## Protocol: selecting one of the crystals that contain indium by its maximum zone-centre phonon frequency without LO shift

Using the unnamed code with r2SCAN, I determine which of 11 crystals that contain indium has a maximum zone-centre phonon frequency without LO shift of 226.60 cm⁻¹, to within 20.00 cm⁻¹, by calculating one candidate after another.

For each candidate the mean nearest-neighbour distance is available from earlier calculations and is listed here.

| candidate | mean nearest-neighbour distance (Å) |
|---|---|
| AlIn3Sb4 (P3m1) | 2.77 |
| Ga2InCuO4 (P-6m2) | 1.97 |
| InAg2Au (P-6m2) | 2.90 |
| InAuPtSn (P3m1) | 2.74 |
| Sc5In2N7 (C2/m) | 2.23 |
| In7As6P (R3m) | 2.62 |
| In4PN3 (P-43m) | 2.24 |
| InGaZnO4 (R3m) | 1.98 |
| GaIn2N3 (Imm2) | 2.02 |
| AlInO3 (R32) | 1.97 |
| Ga5InN6 (P3m1) | 1.96 |

Guide for the search: among crystals that contain indium, earlier results show that a larger mean nearest-neighbour distance mostly comes with a lower maximum zone-centre phonon frequency without LO shift.

1. The first candidate is InAuPtSn, which gives 179.70 cm⁻¹.
2. With the result below the target, I go to a smaller mean nearest-neighbour distance and calculate In4PN3 (2.24 Å). It gives 499.94 cm⁻¹.
3. I estimate with a straight line through the last two results that the target lies at a mean nearest-neighbour distance of about 2.67 Å. The nearest remaining candidate, In7As6P (2.62 Å), gives 316.29 cm⁻¹.

I stopped the search after three runs. The results and the search rule point to a mean nearest-neighbour distance between 2.62 Å and 2.74 Å for a crystal with a value near 226.60 cm⁻¹, yet no candidate I have not yet computed lies in this interval. Of the crystals computed, InAuPtSn came closest, with 179.70 cm⁻¹.